For Ba2ZrTiO6 (P4/mmm), the biaxial strain in the (100) plane is varied until the density reaches 6.167 g/cm³ within 0.007 g/cm³. All runs use PET-MAD-S 1.6 in UPET 0.3.1. Only the settings -0.5, 0, +0.5 and +1 % are supported for runs.

The search starts at 0 %, where the result is 6.124 g/cm³. The current value is too low. Since stretching a crystal usually lowers its density, the next run uses −0.5 %, which gives 6.168 g/cm³. With this result inside the tolerance, the workflow finishes after two runs. Exactly 6.167 g/cm³ would follow at about −0.489 %, by interpolation between the runs.